Our aim was to locate the pressure at which Al3NiCu (P3m1) has a volume per atom of 13.94 Å³, allowing a deviation of 0.05 Å³, and we did this through a series of PET-OMat-S calculations in UPET. Only the settings 0, 2.5, 5 and 10 GPa were available for runs, and no values between them have been computed.

A first run at 0 GPa yielded 14.25 Å³. Since pressure lowers the volume per atom, and the value found so far was too high, the search shifted to 2.5 GPa, where the result was 13.96 Å³. This lies within the tolerance, so the search ended here after two runs.